**Target density of CaTi2GeO6 (Fm-3m): determination of the pressure**

The pressure is sought at which CaTi2GeO6 (Fm-3m) has a density of 4.66 g/cm³ within 0.01 g/cm³. Each run is a PBEsol calculation in Quantum ESPRESSO. Calculations are available only at 0, 3, 6 and 9 GPa.

At 0 GPa, the first result is 4.46 g/cm³. The value so far is too low. Since pressure raises the density, the next setting is 6 GPa, which gives 4.59 g/cm³. A straight line through the last two runs reaches the target at about 9.2 GPa. The nearest available setting, 9 GPa, gives 4.65 g/cm³. This meets the target within the tolerance, and no further runs are needed.